We seek the pressure at which MnGeO3 (R3c) attains a volume per atom of 10.08 Å³, within 0.03 Å³, using PET-OMat-S calculations in UPET. Calculations are, however, available only at 0, 2.5, 5, 7.5 and 10 GPa, so the answer must be drawn from these settings alone.

At 0 GPa, the calculation yields 10.38 Å³. Because pressure lowers the volume per atom, a value that is too high indicates which side of the range to explore. The next run, at 2.5 GPa, yields 10.23 Å³. Taking the last two results to lie on a straight line gives an estimate of about 5.0 GPa, and the run is made at the nearest available setting, 5 GPa. It gives 10.09 Å³. This agrees with the target of 10.08 Å³ to within the tolerance, and the search ends after three runs.

The calculations just described are summarised, run by run and in the order performed, in the following table.

| pressure (GPa) | volume per atom (Å³) |
|---|---|
| 0 | 10.38 |
| 2.5 | 10.23 |
| 5 | 10.09 |